For ZnS (zinc blende), which share of Zn replaced by Cd brings the band gap to 1.9 eV, give or take 0.1 eV? We find out by running LDA in GPAW. For the structures, we relied on a prior relaxation with r2SCAN. Keep in mind that the runs are limited to 0, 25, 50, 75 and 100 %.

Our first calculation is at 25 %, and it gives 1.5 eV. Too low so far. A second run at 50 %, to learn the direction, gives 1.2 eV. That step went the wrong way, so we try 0 %, on the other side. It gives 1.9 eV. That is within the tolerance, so the search ends here after three runs.

For reference, every run from this section is collected in the following table, from first to last.

```
share replaced (%)  band gap (eV)
25                            1.5
50                            1.2
0                             1.9
```